Selection among crystals that contain molybdenum by volume per atom

We search 11 crystals that contain molybdenum for a volume per atom of 13.689 Å³, allowing a tolerance of 0.300 Å³. Each candidate is treated individually with CP2K 2026.2 at the PBE level.

The candidates and their known mean atomic mass are listed as follows.

| candidate | structure | mean atomic mass (u) |
|---|---|---|
| TaMo4 | R-3m | 112.95 |
| V2Mo2Si5Ge3 | Amm2 | 54.34 |
| TiMoSi4 | F222 | 42.69 |
| WMoN2 | Pmm2 | 76.95 |
| W2MoS8O | Cmmm | 61.34 |
| TiMo2 | I4/mmm | 79.92 |
| BaMoO3 | cubic perovskite | 56.26 |
| AgMo | CsCl type | 101.91 |
| Ti2MnMo | P2/m | 61.66 |
| MoC | WC type | 53.98 |
| CoMo3 | R-3m | 86.70 |

The choice of the next candidate is informed by earlier results for crystals that contain molybdenum, in which the volume per atom tends to be larger where the mean atomic mass is higher.

The search starts with AgMo, which gives 16.808 Å³. This result is too high, so a crystal with a lower mean atomic mass is chosen next: CoMo3, with a mean atomic mass of 86.70 u. It gives 14.662 Å³. Drawing a straight line through the last two points, the target corresponds to a mean atomic mass near 79.80 u. Of those left, TiMo2 is closest at 79.92 u, and its result is 15.931 Å³. Contrary to the rule of thumb, TiMo2 moved the result away from the target. Evidently the mean atomic mass does not account for everything, and the search goes on. With the result too high, Ti2MnMo is selected for its lower mean atomic mass (61.66 u). Its calculated value is 14.708 Å³. From a straight line through the last two results, a mean atomic mass of about 46.45 u is expected to meet the target. The remaining candidate nearest to this is TiMoSi4, at 42.69 u, giving 13.876 Å³. With this result, the desired crystal has been found after five runs in total.